Our task is to find the strain along [111] under uniaxial stress for which the volume per atom of SrTiO3 (cubic perovskite) comes to 12.18 Å³, allowing a deviation of 0.01 Å³. The calculations are done with rev-vdW-DF2 in CP2K 2026.2. The available settings are 0, +0.5, +1 and +1.5 %. Any answer therefore has to be one of these values.

We begin at 0 % and obtain 12.11 Å³. The result so far is too low. Since stretching a crystal usually gives it more volume, the next setting should lie on the side that corrects this, so we ran +0.5 %, which gave 12.15 Å³. Drawing a straight line through the last two results, we expect the target near +0.87 %. We take the closest setting we can, +1 %, and get 12.18 Å³. This result meets the target within the tolerance, so we stopped the search at this point.